**Locating a desired value of transverse speed of sound among crystals of space group P3m1**

To find which of 12 crystals of space group P3m1 reaches a transverse speed of sound of 2.63 km/s to within 0.08 km/s, candidates were calculated in turn using PET-OMat-S as implemented in UPET 0.3.1. Values of the volume per atom from earlier calculations are available for all candidates and are given in the table.

```
candidate    volume per atom (Å³)
Hg3TeSe2                   32.850
HfCrWC3                    10.508
AlCuRh                     13.726
FeCoRuGe                   12.732
AlGa2SbAs2                 25.746
Pb3TeSeS                   30.697
Al4SbAs3                   25.133
HfMoN2                     11.076
Al6Ni2CuPt                 14.768
TiCuAg2                    16.201
CoNi2Mo2Si4                14.083
Ga2InSb3                   32.230
```

The choice was guided by earlier results for crystals of space group P3m1, in which a larger volume per atom usually accompanied a lower transverse speed of sound.

1. Starting with AlCuRh, the calculation gives a transverse speed of sound of 2.76 km/s.
2. Since the value exceeds the target, the next candidate is Al6Ni2CuPt, whose volume per atom is larger at 14.768 Å³. Its result is 3.51 km/s.
3. The result for Al6Ni2CuPt moved away from the target, contrary to the rule of thumb, which shows that the volume per atom is not the only factor. As the value is above the target, Al4SbAs3 is chosen next for its larger volume per atom of 25.133 Å³, and it gives 3.03 km/s.
4. The value being too high, the search turns to Ga2InSb3, which has a larger volume per atom (32.230 Å³). Its calculated value is 2.03 km/s.
5. A linear estimate from the two latest results places the target near a volume per atom of 27.972 Å³. The nearest remaining crystal is AlGa2SbAs2 (25.746 Å³), which yields 2.67 km/s.

Its result meets the target of 2.63 km/s within the tolerance, which identifies it as the crystal sought.